### Finding a target static permittivity among crystals of space group Cmcm

Target: a static permittivity of 4.84 ± 0.60, among 10 crystals of space group Cmcm. Each static permittivity is calculated individually with PBEsol in the unnamed code. Previous calculations provide the minimum direct gap of every candidate, as listed below.

| candidate | minimum direct gap (eV) |
|---|---|
| AgBF4 | 3.13 |
| MgGeO3 | 2.79 |
| SrBiIO2 | 3.23 |
| MgSiO3 | 4.95 |
| BaZnSO | 2.38 |
| NaBF4 | 8.19 |
| ThRbCuS3 | 1.96 |
| LiBF4 | 8.57 |
| CaTeO4 | 2.51 |
| ThCuAgS3 | 1.72 |

In earlier results for crystals of space group Cmcm, the static permittivity is mostly lower where the minimum direct gap is larger. The search relies on this within these crystals.

We start with MgGeO3. Its static permittivity comes out as 20.66. Since the value is too high, we choose LiBF4, whose minimum direct gap is larger at 8.57 eV. The result is 5.23. This crystal matches the target of 4.84, and the search ends after two runs.